### Searching crystals of space group Im-3m for a wanted maximum zone-centre phonon frequency without LO shift

Among 9 crystals of space group Im-3m, which one reaches a maximum zone-centre phonon frequency without LO shift of 153.69 cm⁻¹, to within 3.00 cm⁻¹? Candidates are calculated one by one with PET-OMat-S in UPET 0.3.1. The candidates and their known mean atomic masses are:

| candidate | mean atomic mass (u) |
|---|---|
| Mn3Ni5 | 57.28 |
| NbAu7 | 183.96 |
| NiAu4 | 169.31 |
| Ti4Co3Ni | 53.37 |
| InNi4Ge3 | 70.94 |
| GaNi4Ge3 | 65.30 |
| AlNi4Ge3 | 59.96 |
| V3Mo5 | 79.07 |
| Al3Ni4Pt | 63.85 |

Among crystals of space group Im-3m, the mean atomic mass and the maximum zone-centre phonon frequency without LO shift have mostly moved in opposite directions in earlier results: where the mean atomic mass is higher, the maximum zone-centre phonon frequency without LO shift is usually lower. The search uses this as a guide. The calculation for AlNi4Ge3, the first candidate, gives 275.78 cm⁻¹. That is too high, so the next candidate should have a higher mean atomic mass: NbAu7, with 183.96 u. It gives 152.14 cm⁻¹. The target is met by NbAu7, with 152.14 cm⁻¹, after two runs in all.